### Finding the biaxial strain in the (0001) plane that gives MgZn2SeS2 (P3m1) a chosen density

We want the biaxial strain in the (0001) plane at which MgZn2SeS2 (P3m1) has a density of 3.830 g/cm³, within 0.010 g/cm³. To find it, runs are made with vdW-DF-C09 in SIESTA. A run may be requested at -3, -1.5, 0, +1.5 and +3 %, but not at any other setting.

We begin at +3 %, which gives 3.609 g/cm³.

The current value is too low. It is known that stretching a crystal usually lowers its density, so the appropriate next step is +1.5 %, for which the value is 3.679 g/cm³.

The last two points, joined by a straight line, reach the target at about -1.7 %. The closest available setting, -1.5 %, gives 3.826 g/cm³.

The value lies inside the tolerance, so the search finishes with three runs.